# Screening crystals of space group P1 by density

The target is a density of 3.15 g/cm³, with a tolerance of 0.10 g/cm³, among 12 crystals of space group P1. Each candidate is calculated separately with PBE in VASP.

The table below gives the known mean atomic mass of each candidate.

```
candidate   mean atomic mass (u)
ZnSeS                       58.8
TiBr3                       71.9
Al4C                        24.0
SiC7                        14.0
Ta10NbAl4W                 137.1
Na2S                        26.0
Ti4C3                       32.5
Si3N4                       20.0
GaAlN2                      31.2
Zn3SnO3                     51.8
SnF                         68.9
NaI                         74.9
```

In earlier results for crystals of space group P1, the mean atomic mass and the density mostly rise together. A higher mean atomic mass therefore points to a higher density, and that guides the choice. First up is NaI. Its density comes out at 3.57 g/cm³. Too high. The next candidate is SnF, whose mean atomic mass is lower at 68.9 u, and it gives 5.36 g/cm³. The value for SnF went away from the target despite its mean atomic mass, so that property alone does not settle it. The search goes on from here. To bring the value down, the next candidate has a lower mean atomic mass: Zn3SnO3 (51.8 u). The result is 6.04 g/cm³. The result for Zn3SnO3 moved away from the target, against the rule of thumb, so the mean atomic mass is not all that matters here. The search goes on. To bring the value down, the next candidate has a lower mean atomic mass: Si3N4 (20.0 u). The result is 3.11 g/cm³. This is close enough to 3.15 g/cm³, and the search ends here after four runs.